For InP (zinc blende), we looked for the share of P replaced by As at which the density was 5.39 g/cm³, give or take 0.05 g/cm³. We ran GFN1-xTB in tblite 0.8.0 at one setting after another. We could only run calculations at 0, 25, 50, 75 and 100 %, so we limited the search to these settings.

As a starting point we chose 100 %. The result was 5.59 g/cm³.
We had started at one end of the range, and the result there was already too high. Because no setting lay further out on that side, the search could only continue in the other direction. The next run used 75 % and returned 5.37 g/cm³.
The value lay within the tolerance, and the search was complete after two runs.